Finding the strain along [001] under uniaxial stress that gives Fe4Co2NiPt (Cmmm) the wanted volume per atom

For Fe4Co2NiPt (Cmmm), we search for the strain along [001] under uniaxial stress that gives a volume per atom of 11.731 Å³ within 0.010 Å³, calculating each setting with SevenNet-l3i5 in SevenNet. Keep in mind that calculations are available only at -3, -1.5, 0 and +1.5 %, so the answer has to be one of these settings.

Starting at 0 %, we find 11.887 Å³. So far the result is too high. Recall that stretching a crystal usually gives it more volume. Following that, we try -1.5 % next and obtain 11.814 Å³. Drawing a straight line through the last two results, we expect the target at about -3.2 %. The nearest setting we can use is -3 %, and it gives 11.736 Å³. The target is met within the tolerance, and the search is complete.